Among 10 single layers that contain selenium, which one reaches an electron affinity of 4.73 eV, to within 0.05 eV? Candidates are calculated one by one with LDA in GPAW. These calculations start from structures relaxed earlier with r2SCAN+D3(BJ). The band gap of each candidate is known from earlier calculations and is listed below.

<table>
<tr><th>candidate</th><th>band gap (eV)</th></tr>
<tr><td>Hf2TeSeS2</td><td>0.00</td></tr>
<tr><td>WMoSe4</td><td>1.48</td></tr>
<tr><td>BiSbSe3</td><td>0.56</td></tr>
<tr><td>W2SeS3</td><td>1.75</td></tr>
<tr><td>Pt2SnSe4S2</td><td>1.61</td></tr>
<tr><td>HfTiSe2S2</td><td>0.00</td></tr>
<tr><td>BiSbTe2Se</td><td>0.72</td></tr>
<tr><td>PtSnSe2S2</td><td>1.10</td></tr>
<tr><td>Zr2HfSe6</td><td>0.48</td></tr>
<tr><td>ZrHf2Se6</td><td>0.41</td></tr>
</table>

The choice is guided by earlier results for single layers that contain selenium. In these, crystals with a larger band gap mostly have a smaller electron affinity.

First candidate: BiSbTe2Se, with an electron affinity of 4.49 eV.

Too low, so I pick Zr2HfSe6, whose band gap is smaller at 0.48 eV. Its result is 5.34 eV.

The last two results, on a straight line, call for a band gap near 0.65 eV. BiSbSe3 comes closest with 0.56 eV and gives 5.29 eV.

Summary after three runs: the search found no crystal. With 4.73 eV as the target, the search rule and the results in hand place the wanted band gap between 0.56 eV and 0.72 eV, and no remaining candidate has a value there. The closest result was 4.49 eV, for BiSbTe2Se.